## Searching over thickness of a film with (010) faces for a target mean nearest-neighbour distance in RuTe2 (Pnnm)

Using PET-OMat-S in UPET, I searched for the thickness of a film with (010) faces that brings the mean nearest-neighbour distance of RuTe2 (Pnnm) to 2.6135 Å, within 0.0010 Å. The settings are limited to 6.4, 9.6, 12.8 and 16 Å, so any run has to use one of them.

At 9.6 Å, the first run gave 2.5969 Å.

The value is too low, and one run alone does not show the direction. A second run at 6.4 Å gave 2.5865 Å.

The last step went the wrong way, so I tried 12.8 Å, on the other side. It gave 2.6068 Å.

The value moved the right way, not far enough. At 16 Å, further on, I got 2.6129 Å.

Since this lies within the tolerance, no further runs were needed. The search took four runs in total.